### Screening crystals that contain aluminium for a target effective hole mass

Among 13 crystals that contain aluminium, I'm looking for one whose effective hole mass comes to 0.91 mₑ, within 0.04 mₑ. Method: r2SCAN in VASP 6.6.1, one candidate per run. These runs start from structures that PBE had already relaxed.

The table lists the band gap of each candidate, known from previous calculations.

```
candidate   structure  band gap (eV)
LaScAl2O6         R32            4.2
AlInBN3          P3m1            0.4
Al5As4P          Imm2            1.8
AlGaS3            R-3            2.0
LuScAl2O6       I-42m            3.6
YAl4BN6          P3m1            3.0
Al5AsP4           R3m            1.6
AlIn4P5           R3m            1.2
BaZrAl2O6      P4/mmm            2.0
AlIn5As4P2         Pm            0.4
Al2BN3           Immm            2.7
Sc2AlBiO6         R32            2.0
Sc8AlInN10        P-1            0.9
```

Earlier results for crystals that contain aluminium show that those with a larger band gap mostly have a larger effective hole mass as well. That guides which candidate to try.

AlGaS3 goes first and comes out at 0.65 mₑ.

The result is below the target, so the next candidate should have a larger band gap. Al2BN3 has 2.7 eV and comes out at 0.57 mₑ.

With Al2BN3, the result moved off target despite its band gap. The search goes on. To bring the result up, we choose YAl4BN6, whose band gap of 3.0 eV is larger. Its result is 0.91 mₑ.

This result fits, so this crystal is the answer and the search ends.